# The share of Ti replaced by Hf that gives TiO2 (P4_2/mnm) a chosen lattice parameter c

The task is to find the share of Ti replaced by Hf that brings the lattice parameter c of TiO2 (P4_2/mnm) to 2.976 Å, within 0.010 Å. Each run uses PBE in CP2K. Only the settings 0, 25, 50, 75 and 100 % are available for this search.

The first run, at 50 %, gives 3.098 Å. That exceeds the target. To learn which way to go, a second run at 0 % follows and returns 2.973 Å. The value falls within the tolerance of the target, which ends the search. Interpolation between the runs places exactly 2.976 Å at about 1.2 %.